## Determination of the biaxial strain in the (001) plane at which Si4Ge3Sn (Pm) attains a target volume per atom

It was to be determined at which biaxial strain in the (001) plane the volume per atom of Si4Ge3Sn (Pm) comes to 22.669 Å³ within 0.070 Å³. Calculations were performed with UPET at the PET-OMat-S level. Only the settings -2, -1, 0, +1 and +2 % can be used for the runs.

The first run, at 0 %, gave 23.313 Å³. A value that is too high has been obtained up to this point. Since stretching a crystal usually gives it more volume, the setting −1 % is selected next, and the result is 22.967 Å³. Drawing a straight line through the last two points yields about −1.9 % for the target. The next run was therefore performed at −2 %, giving 22.636 Å³. The target of 22.669 Å³ is thus met within the tolerance, and the search is ended after three runs.